The aim is to find the share of Se replaced by S that brings the density of Ga2TeSe2 (I4_1md) to 4.38 g/cm³, to within 0.03 g/cm³. Each run is a calculation with HSE06 in VASP 6.6.1. Calculations are available only at 0, 25, 50, 75 and 100 %.

At 100 %, the first calculation gives 4.20 g/cm³. At the first setting, which lies at the edge of the range, the value was too low. The search continues on the only side left, with 50 %, and the result is 4.52 g/cm³.

On a straight line through the last two runs, the target falls at roughly 72 %. The next run is therefore at 75 %, which gives 4.37 g/cm³. The result is within the tolerance, and with that the search is complete after three runs.